Runs with PBEsol in VASP were used to locate the biaxial strain in the (0001) plane at which the effective electron mass of Li2ZrN2 (P-3m1) equals 0.67 mₑ to within 0.01 mₑ. Calculations can only be done at -1.6, -0.8, 0, +0.8 and +1.6 %.

Starting at 0 %, the result is 0.71 mₑ. The value is above the target. With a single point the direction is unknown, so I tried +1.6 % next, which gives 0.81 mₑ.

The straight line through the two most recent points crosses the target at about -0.64 %. Running at -0.8 %, the nearest option, gives 0.67 mₑ. That meets the target within the tolerance, and the search ends there.